13 films that contain gallium are candidates. Goal: electron affinity 4.29 eV within 0.04 eV. The electron affinity of each is computed in turn with LDA in CP2K 2026.2. All crystal structures come from a prior relaxation with PBE.

The band gap of each candidate is known from earlier calculations:

<table>
<tr><th>candidate</th><th>crystal structure</th><th>film</th><th>band gap (eV)</th></tr>
<tr><td>Al2Ga2InSb5(11-20)</td><td>R3m</td><td>8.9 Å</td><td>0.74</td></tr>
<tr><td>GaInAsP(100)</td><td>Pmn2_1</td><td>6.2 Å</td><td>0.56</td></tr>
<tr><td>Al4GaAs5(11-20)</td><td>R3m</td><td>4.1 Å</td><td>1.85</td></tr>
<tr><td>GaIn3Sb4(010)</td><td>Cm</td><td>9.3 Å</td><td>0.60</td></tr>
<tr><td>GaAs(110)</td><td>zinc blende</td><td>6.1 Å</td><td>0.32</td></tr>
<tr><td>Al3Ga2InSb6(100)</td><td>C2</td><td>20.0 Å</td><td>0.54</td></tr>
<tr><td>Al3Ga3Bi2SbAs3(010)</td><td>Cm</td><td>19.2 Å</td><td>0.30</td></tr>
<tr><td>Al3Ga2As5(11-20)</td><td>R3m</td><td>4.1 Å</td><td>1.77</td></tr>
<tr><td>Al4GaSb2As3(11-20)</td><td>R3m</td><td>4.2 Å</td><td>1.65</td></tr>
<tr><td>Al2Ga3Sb3As2(11-20)</td><td>R3m</td><td>4.3 Å</td><td>1.28</td></tr>
<tr><td>Al2GaAs2N(100)</td><td>Imm2</td><td>7.6 Å</td><td>1.29</td></tr>
<tr><td>GaCuSeS(010)</td><td>Cc</td><td>11.7 Å</td><td>0.89</td></tr>
<tr><td>AlGaIn3As3N2(010)</td><td>Cm</td><td>5.8 Å</td><td>0.51</td></tr>
</table>

The choice relies on earlier results for films that contain gallium: where the band gap is larger, the electron affinity is mostly smaller.

Al2Ga3Sb3As2(11-20) is calculated first: 3.95 eV. Below target. Al2Ga2InSb5(11-20), whose band gap is smaller at 0.74 eV, gives 4.13 eV. That is too low. Next comes a crystal with a smaller band gap: Al3Ga2InSb6(100), at 0.54 eV. It gives 4.29 eV. With a target of 4.29 eV, this crystal meets the criterion, and no further crystals are needed.